One at a time, 8 crystals of space group Fm-3m are calculated with r2SCAN in GPAW until one shows an effective electron mass of 0.65 mₑ, within 0.02 mₑ. The band gap of each candidate is known from earlier calculations and is listed below.

| candidate | band gap (eV) |
|---|---|
| HfTiPb2O6 | 2.79 |
| Cs2NaBiI6 | 2.55 |
| K2PtI6 | 0.49 |
| K2NaRhF6 | 2.54 |
| Cs2SnPbCl6 | 1.61 |
| SrTi2PbO6 | 2.32 |
| Rb2CuSbCl6 | 0.83 |
| Cs2AgSbBr6 | 1.11 |

For crystals of space group Fm-3m, earlier results indicate that the effective electron mass is mostly larger where the band gap is larger. The search uses this as a guide.

To begin with, Cs2SnPbCl6 is calculated and yields 0.24 mₑ.

With the result below the target, SrTi2PbO6 is chosen for its larger band gap of 2.32 eV. It gives 0.66 mₑ.

Since this is within the tolerance of the target value, this crystal is the one that was looked for, found after two runs.